**Selecting from crystals with the fluorite structure by volume per atom**

The task was to identify, among 13 crystals with the fluorite structure, a crystal with a volume per atom of 14.727 Å³ ± 0.200 Å³. I calculated candidates one by one using optB88-vdW in CP2K 2026.2.

Known mean atomic mass of the candidates:

```
candidate  mean atomic mass (u)
SnO2                      50.24
SrF2                      41.87
CaF2                      26.02
HfO2                      70.16
YH2                       30.31
TiH2                      16.63
CdF2                      50.14
ZrO2                      41.07
HfS2                      80.87
PtSi2                     83.75
NiSi2                     38.29
HgF2                      79.53
CeO2                      57.37
```

Among crystals with the fluorite structure, earlier results indicate that a higher mean atomic mass usually comes with a larger volume per atom. This tells me which candidate to try.

Starting candidate: SnO2, result 11.589 Å³.

The result is below the target. Next came HfO2, with a higher mean atomic mass of 70.16 u, which gave 10.741 Å³.

The result for HfO2 moved away from the target, against the rule of thumb, so mean atomic mass alone does not settle the matter. I continued the search. To bring the value up, I picked PtSi2, with a higher mean atomic mass (83.75 u), and got 16.604 Å³.

Linear estimate: mean atomic mass of about 79.40 u. Nearest remaining candidate: HgF2, 79.53 u. Result: 14.860 Å³.

This is the crystal the search was meant to find, and no further candidates need checking.